Finding the biaxial strain in the (001) plane at which NaInO (P4/mmm) reaches a target Fermi velocity

In this protocol the biaxial strain in the (001) plane is varied until the Fermi velocity of NaInO (P4/mmm), calculated with PBEsol in VASP 6.6.1, matches 5.357 ×10⁵ m/s within 0.020 ×10⁵ m/s. The setup permits computations at -2.4, -1.2, 0, +1.2 and +2.4 %, and no further settings are included in the series.

A first calculation at -1.2 % gives a value of 5.673 ×10⁵ m/s. The first value is above the target, and to learn which direction to take, we perform a second run at 0 %, where the result is 5.539 ×10⁵ m/s.

From a straight line through the last two points, the target should lie at about +1.6 %. The closest setting that can be used is +1.2 %, which yields 5.431 ×10⁵ m/s. The linear estimate from the last two runs places the target at roughly +2.0 %, so the next run is made at +2.4 %, the nearest setting available. It gives 5.351 ×10⁵ m/s. With this value inside the tolerance, the search is complete after four runs.